The target is a minimum direct gap of 1.307 eV for CuBSe2 (I-42d), within 0.006 eV. I varied the biaxial strain in the (001) plane and calculated each setting with PBEsol in the unnamed plane-wave code. I can only run it at 0, +0.5, +1 and +1.5 %.

At +1 %, the first result is 1.267 eV. The value is below the target. With a single run the direction is unclear, so I tried +1.5 %. That gives 1.229 eV. A straight line through the last two runs reaches the target at about +0.47 %. The nearest available setting is +0.5 %, which gives 1.308 eV. This is close enough to 1.307 eV. The search ends after three runs.

I have put every run in the table below, in order.

```
strain (%)  minimum direct gap (eV)
1                             1.267
1.5                           1.229
0.5                           1.308
```